## Finding the pressure that gives InCdCuO3 (P3m1) its target density

Goal: find the pressure at which the density of InCdCuO3 (P3m1) reaches 8.43 g/cm³, within 0.05 g/cm³. We run PET-MAD-S 1.6 calculations in UPET 0.3.1. The only settings we can calculate are 0, 5, 10, 15 and 20 GPa.

First run at 0 GPa: 7.70 g/cm³.

We know that pressure raises the density. With the value too low, the next setting is 5 GPa, and it returns 7.98 g/cm³.

A straight line through the last two runs reaches the target at about 13.0 GPa. The nearest available setting is 15 GPa, and it gives 8.46 g/cm³.

That lies close enough to 8.43 g/cm³, and the search ends after three runs.